For Li2TiPbO4 (I-4m2), the aim is a mean nearest-neighbour distance of 2.055 Å, within 0.001 Å, by adjusting the pressure. Each run is calculated with LDA+U in SIESTA. Runs could be performed at 0, 2, 4 and 6 GPa and at no other settings.

The search starts at 0 GPa, which gives 2.064 Å. The value so far is too high. Since pressure usually brings the atoms closer together, the next setting is 4 GPa, which gives 2.047 Å. A linear estimate from the last two runs puts the target near 2.1 GPa. The closest setting available is 2 GPa, which gives 2.055 Å. With this value inside the tolerance, no further runs are needed.